Finding the biaxial strain in the (0001) plane that gives a target minimum direct gap for MoSeS (P-3m1)

The aim is the biaxial strain in the (0001) plane at which MoSeS (P-3m1) has a minimum direct gap of 0.58 eV (tolerance 0.02 eV). Runs were done with LDA in GPAW. Structures were not relaxed at this level but taken from an r2SCAN+D3(BJ) relaxation. Only -1.6, -0.8, 0, +0.8 and +1.6 % can be run, and nothing in between.

First run, at 0 %: 0.76 eV. The value is above target. To find the direction, a second run at +0.8 % gives 0.67 eV. The last two runs, joined by a straight line, reach the target at roughly +1.60 %. At +1.6 %, the nearest possible setting, the result is 0.59 eV. That is close enough to 0.58 eV to be within the tolerance, so no further runs are needed.